Screening crystals that contain cadmium for a given effective electron mass

An effective electron mass of 0.26 mₑ, within 0.02 mₑ, is the target. The 14 candidates are crystals that contain cadmium, and each is calculated individually with r2SCAN in VASP 6.6.1.

Earlier calculations give the band gap of every candidate. These values are collected in the table below.

```
candidate     structure  band gap (eV)
Cd5HgSe2S4         P3m1           0.75
Ca8MgCdSe10        P3m1           1.65
MgCd2Hg3S6         P3m1           0.59
Al2Cd3SnO8           Cm           1.39
Cd10Te3Se5S2         Pm           0.73
Cd2GeSnAsP3          P1           0.74
Mg3Zn3Cd2O8          Cm           1.05
MgCd2Se2S          P3m1           0.72
CdPbTeS             R3m           0.54
Zn4Cd4Te5Se3         Pm           1.04
Cd5SnSeS5            Cm           1.53
MgCdS2O8           Amm2           4.59
Zn2Cd2TeSe2S       Pmm2           1.11
Cd3Pb3SeS5         P3m1           0.76
```

Among crystals that contain cadmium, a larger band gap mostly goes with a larger effective electron mass, as earlier results show. The search uses this to choose the next candidate.

The first calculation is for Cd5HgSe2S4. It yields an effective electron mass of 0.11 mₑ.

Being below the target, this calls for a candidate with a larger band gap. Cd5SnSeS5, at 1.53 eV, gives 0.37 mₑ.

A straight line through the last two points indicates a band gap of about 1.20 eV, and Zn2Cd2TeSe2S, whose band gap of 1.11 eV is the nearest among the rest, returns 0.12 mₑ.

A straight line through the last two results puts the target at a band gap of about 1.35 eV. Of the crystals left, Al2Cd3SnO8 comes nearest (1.39 eV) and gives 0.27 mₑ.

This value is within the tolerance. The search thus ends after four runs with this crystal.